### Finding the pressure that gives Te2SO9 (Cmmm) a chosen density

At what pressure does Te2SO9 (Cmmm) reach a density of 4.93 g/cm³, to within 0.03 g/cm³? Calculations with PBE in the unnamed code answer this. The runs are restricted to 0, 4, 8 and 16 GPa. No other settings can be used.

At 0 GPa, the first value obtained is 4.38 g/cm³.

The current value is too low. It is known that pressure raises the density, so 8 GPa is the sensible next step. The run at 8 GPa gives 4.70 g/cm³.

Drawing a straight line through the last two results puts the target at roughly 13.7 GPa. We therefore run at 16 GPa, the closest setting available, and get 4.93 g/cm³.

The result lies within the tolerance, which ends the search after three runs.